# Finding the thickness of a film with (11-20) faces that gives Al2SbAs (R3m) a chosen ionisation energy

This section finds the thickness of a film with (11-20) faces at which Al2SbAs (R3m) has an ionisation energy of 5.383 eV, within 0.006 eV. The runs use HSE06 in VASP. All structures had first been relaxed with PBE. Runs are available only at 6.3, 8.5, 10.6 and 12.7 Å.

Starting at 6.3 Å, the value is 5.493 eV.

Too high a result at the end of the range leaves only one direction open. The first run gave such a result. The next run therefore uses 8.5 Å. It yields 5.481 eV.

The result moved the right way, not far enough. The search goes on to 12.7 Å, which gives 5.383 eV.

With this, the target is reached. Three runs were needed in total.